## Searching among crystals of three elements for a chosen maximum zone-centre phonon frequency without LO shift

To find which of 11 crystals of three elements reaches a maximum zone-centre phonon frequency without LO shift of 628 cm⁻¹ within 30 cm⁻¹, candidates are calculated in turn with MACE-MPA-0 in MACE. Earlier calculations provide the mean nearest-neighbour distance for every candidate. These values are collected in the following table.

| candidate | structure | mean nearest-neighbour distance (Å) |
|---|---|---|
| Hf3TiSi4 | Cmmm | 2.605 |
| NbMnSi2 | P2_1 | 2.446 |
| Cu3Ag3Sn2 | Pm | 2.771 |
| Si3CO8 | Fmm2 | 1.516 |
| CoCu2Mo | P4mm | 2.562 |
| CoNiCu | Cm | 2.465 |
| Si3Sn2C3 | P3m1 | 1.977 |
| Sb2SeO2 | I4/mmm | 2.462 |
| HfNbO4 | P4/mmm | 2.189 |
| Fe5Ni4Pt3 | Pm | 2.592 |
| NbWC | P4/nmm | 2.131 |

Previous work on crystals of three elements indicates that a larger mean nearest-neighbour distance usually accompanies a lower maximum zone-centre phonon frequency without LO shift. This relation helps decide which candidate to try next.

The first candidate is Cu3Ag3Sn2, and its maximum zone-centre phonon frequency without LO shift comes out as 158 cm⁻¹.

The result lies below the target, so the next choice is HfNbO4, with a smaller mean nearest-neighbour distance of 2.189 Å. This gives 625 cm⁻¹.

Its result matches the target of 628 cm⁻¹ within the tolerance, so the search stops after two runs with this crystal.